## Adjustment of the volume per atom of GaP (zinc blende) by variation of biaxial strain in the (001) plane

Calculations with PBE in VASP were used to establish at which biaxial strain in the (001) plane the volume per atom of GaP (zinc blende) comes to 21.08 Å³, with a tolerance of 0.02 Å³. Calculations are available only at -1, -0.5, 0, +0.5 and +1 %.

The search was started at 0 %, where a value of 20.84 Å³ was obtained.
Because stretching a crystal usually gives it more volume, a result that is too low indicates on which side the next setting lies. +0.5 % was therefore run, giving 20.96 Å³.
From a straight line through the last two points, the target is expected at approximately +1.00 %, so the nearest available setting, +1 %, was used next, giving 21.08 Å³.
This is within the tolerance of the target, and the search was ended after three runs.

A complete list of the runs, in the order in which they were performed, is given in the table below.

| strain (%) | volume per atom (Å³) |
|---|---|
| 0 | 20.84 |
| 0.5 | 20.96 |
| 1 | 21.08 |